This section looks for a crystal among 9 crystals that contain manganese whose transverse speed of sound is 2.91 km/s, within 0.06 km/s. Candidates are calculated one after another with rigid-ion Morse in LAMMPS 22 Jul 2025. Below, each candidate is shown with its mean atomic mass, which is available in advance.

| candidate | structure | mean atomic mass (u) |
|---|---|---|
| ZrTiMn2O6 | R3 | 34.50 |
| MnZn2O3 | Imm2 | 38.95 |
| Mn2NiO3 | P-3m1 | 36.09 |
| ZrMnO3 | R3c | 38.83 |
| BaMgMnO3 | Imm2 | 44.09 |
| Sr2MnO3 | C2/c | 46.36 |
| Ti2Mn3NiO8 | R-3m | 31.95 |
| MnSnO3 | R3c | 44.33 |
| Ti2MnZnO6 | R3 | 31.20 |

Among crystals that contain manganese, a higher mean atomic mass has mostly gone with a lower transverse speed of sound in earlier results, and the search uses this as a guide.

1. For Mn2NiO3, the first candidate, the result is 3.86 km/s.
2. The result exceeds the target. Moving to a higher mean atomic mass, the next candidate is BaMgMnO3 (44.09 u), which gives 2.95 km/s.

Here the search is complete. This is the crystal that matches 2.91 km/s.